The task is to find the strain along [0001] under uniaxial stress that brings the density of GaAgO2 (R-3m) to 7.264 g/cm³. A deviation of up to 0.004 g/cm³ is accepted. We use PBEsol in VASP 6.6.1. Only the settings -0.8, 0, +0.8 and +1.6 % are available for runs.

First, a run at -0.8 %. It gives 7.322 g/cm³. The current result is too high. Because stretching a crystal usually lowers its density, the search turned to 0 %, which gave 7.293 g/cm³.

By a linear estimate from the last two runs, the target lies near +0.80 %. The closest setting is +0.8 %. Its result is 7.263 g/cm³. This is close enough to the target of 7.264 g/cm³. The search stops here.